Finding the isotropic strain that gives CdS (wurtzite) a chosen pressure

Here the pressure of CdS (wurtzite) should come out at -3.25 GPa, within 0.20 GPa. The unknown is the isotropic strain. We search for it with LDA runs in the unnamed code. Only a fixed set of settings is allowed: +0.6, +1.2, +1.8, +2.4 and +3 %.

A first calculation at +0.6 % gives -1.17 GPa. The current value is too high. It is known that compressing the lattice raises the pressure. This points towards +1.2 %, which gives -2.24 GPa. From the last two runs, a linear estimate gives roughly +1.77 %. The closest setting we can use is +1.8 %. There the value is -3.21 GPa. That lies within the tolerance. The search is complete after three runs.